Finding the biaxial strain in the (100) plane that gives GaIn2BAs4 (I-4) a chosen strain normal to the plane

The strain normal to the plane of GaIn2BAs4 (I-4) should come to -1.85 %, within 0.20 %. The question is which biaxial strain in the (100) plane achieves this. Runs with PBEsol in GPAW are used to find out. Only -2, -1, +1 and +2 % can be used. Other settings are not available for runs.

The opening run uses -2 %. It yields 1.89 %. The value so far is too high. It is known that a crystal that is stretched in a plane usually gets thinner across it. The next setting is therefore +1 %. It gives -0.96 %. A straight line through the last two runs reaches the target at about +1.9 %. The nearest available setting is +2 %. It gives -1.93 %. This is within the tolerance. The search ends.

The following table gathers every run from the text. Each appears in the order it was made.

```
strain (%)  normal strain (%)
-2                       1.89
1                       -0.96
2                       -1.93
```